Calculations with PBE0@PBE in GPAW 26.7.0 determine the pressure that brings the band gap of AlAs (zinc blende) to 2.663 eV within 0.006 eV. Prior structure relaxation: PBEsol. Calculations can be run at 0, 1.5, 3, 4.5 and 6 GPa and at no other settings.

Run 1 at 0 GPa: 2.734 eV.

3 GPa is tried next, as the first run, made at the outermost setting, came out too high and left settings on one side only. Result: 2.674 eV.

The step helped but not enough. Continuing to 4.5 GPa gives 2.645 eV.

No setting meets the target of 2.663 eV. The neighbouring settings 3 GPa and 4.5 GPa bracket it, but neither is within tolerance. Closest is 3 GPa with 2.674 eV. A linear interpolation reaches the target at about 3.6 GPa.